The task is to find the strain along [100] under uniaxial stress at which TiAu4 (I4/m) has a volume per atom of 16.95 Å³, within 0.01 Å³. The calculations use HSE06 in the unnamed code. The available settings are limited to -1.5, -0.75, 0, +0.75 and +1.5 %.

The search starts at 0 %. The result is 16.89 Å³.

So far the value is too low. It is known that stretching a crystal usually gives it more volume. This points to +0.75 % as the next setting. The result is 16.92 Å³.

A linear estimate from the last two runs puts the target at about +1.50 %. The closest setting on offer is +1.5 %. It gives 16.95 Å³.

This is within the tolerance of the target. The search ends with three runs in total.